At what biaxial strain in the (10-10) plane does the density of SiC (wurtzite) reach 3.108 g/cm³, to within 0.020 g/cm³? Calculations with PBEsol in ABINIT answer the question. The choice is limited, as the calculations can be carried out only at 0, +1.5, +3 and +4.5 %.

Starting at +1.5 %, we obtain 3.145 g/cm³.

At this point the value is too high. It is well established that stretching a crystal usually lowers its density, so +3 % is the sensible next step. It gives 3.067 g/cm³. No setting meets the target of 3.108 g/cm³. It lies between the values for the adjacent settings +1.5 % and +3 %, and both fall outside the tolerance. +1.5 % comes closest, with 3.145 g/cm³. A simple linear interpolation puts the crossing point at around +2.2 %.